### Determination of the thickness of a film with (11-20) faces at which CoCu (WC type) attains a prescribed mean nearest-neighbour distance

The task is to find the thickness of a film with (11-20) faces at which the mean nearest-neighbour distance of CoCu (WC type) reaches 2.416 Å, within 0.002 Å. This is answered by calculations with PET-OMat-S in UPET. Only the settings 4.9, 7.4, 9.9 and 12.3 Å are available for the runs.

The initial calculation at 4.9 Å yields 2.368 Å. The first run, at the extreme setting, gave a value that was too low, which leaves only one direction open. The run at 7.4 Å comes next and yields 2.386 Å. The last step was in the right direction but not large enough, and the next run, at 12.3 Å, gives 2.416 Å. This result is acceptable within the tolerance, which ends the search.

A complete list of the runs, given in the order in which they were performed, is provided in the table below.

```
thickness (Å)  mean nearest-neighbour distance (Å)
4.9                                          2.368
7.4                                          2.386
12.3                                         2.416
```